The question here is which strain along [0001] under uniaxial stress brings the volume per atom of ZnSiSb2 (P3m1) to 28.58 Å³ within 0.02 Å³. It is answered with SevenNet-0 calculations in SevenNet. At settings other than 0, +1.2, +2.4 and +3.6 %, no runs could be done.

We start at 0 %, which gives 28.54 Å³. Up to this point the value was too low. It is known that stretching a crystal usually gives it more volume, so the search moved to +2.4 % and obtained 28.70 Å³. With the target between the values at 0 % and +2.4 %, the next setting is +1.2 %, which gives 28.63 Å³. Both 0 % and +1.2 % miss the target of 28.58 Å³, one from above and one from below, and no setting lies between them. The closer one is 0 %, which gave 28.54 Å³. Drawing a straight line between the two results gives about +0.5 % for the target.